### Screening films with (100) faces that contain arsenic by surface energy

Among 10 films with (100) faces that contain arsenic, the target is a surface energy of 0.46 J/m² to within 0.05 J/m². Calculations use PBE in GPAW and treat one candidate at a time. Values of mean nearest-neighbour distance from earlier calculations are available for all candidates and are shown in the following table.

| candidate | crystal structure | film | mean nearest-neighbour distance (Å) |
|---|---|---|---|
| GaInSbAs(100) | Pmm2 | 6.6 Å | 2.6448 |
| TaAsP(100) | C2/m | 12.0 Å | 2.5673 |
| Pd2PbAs2(100) | P4/nmm | 4.4 Å | 2.5797 |
| Ga5Sb4As(100) | Imm2 | 6.5 Å | 2.6085 |
| AlGa2Sb2As(100) | Imm2 | 6.4 Å | 2.5896 |
| In3AsP2(100) | I-4m2 | 6.4 Å | 2.5835 |
| TaAs(100) | I4_1md | 8.7 Å | 2.5824 |
| LiFeAs(100) | P4/nmm | 5.7 Å | 2.4253 |
| Na4PdPtAs4(100) | C2/m | 13.6 Å | 2.7239 |
| LiBeAs(100) | P4/nmm | 5.6 Å | 2.3621 |

Within films with (100) faces that contain arsenic, earlier results link a larger mean nearest-neighbour distance to a lower surface energy in most cases. Candidates are chosen with this in mind.

The search begins with TaAs(100), which gives 2.26 J/m². The result exceeds the target. Moving to a larger mean nearest-neighbour distance, we take Na4PdPtAs4(100) (2.7239 Å), which gives 0.25 J/m². Too low. Next is GaInSbAs(100), whose mean nearest-neighbour distance is smaller at 2.6448 Å. Result: 0.44 J/m². With this result the crystal in question is found, after three runs.